For 12 crystals of three elements, the aim is to find one with a minimum direct gap of 0.892 eV (tolerance 0.100 eV). The minimum direct gap was obtained one candidate at a time, using TASK in GPAW. Geometries were taken from a previous relaxation with PBEsol. The mean atomic mass is already known for every candidate and is listed below.

| candidate | structure | mean atomic mass (u) |
|---|---|---|
| AlGa2N3 | Immm | 35 |
| Si4GeSn | Imm2 | 51 |
| NaCoO2 | R-3m | 28 |
| ScAl7N8 | P3m1 | 22 |
| ZrPtSi | half-Heusler | 105 |
| LiInSe2 | I-42d | 70 |
| Cd2TeSe | P3m1 | 108 |
| ZnHgS2 | P3m1 | 83 |
| B3Sb2As | Imm2 | 58 |
| VCu3S4 | P-43m | 46 |
| SiGe5N8 | I-4 | 36 |
| HgCdTe2 | Pmn2_1 | 142 |

For crystals of three elements, earlier results show that a higher mean atomic mass mostly goes with a smaller minimum direct gap. This was used to guide the choice.

Starting with LiInSe2, a value of 3.015 eV is found.

As the result is above the target, HgCdTe2 was chosen next for its higher mean atomic mass (142 u). This gives 0.861 eV.

The result lies within tolerance, so this is the crystal being searched for.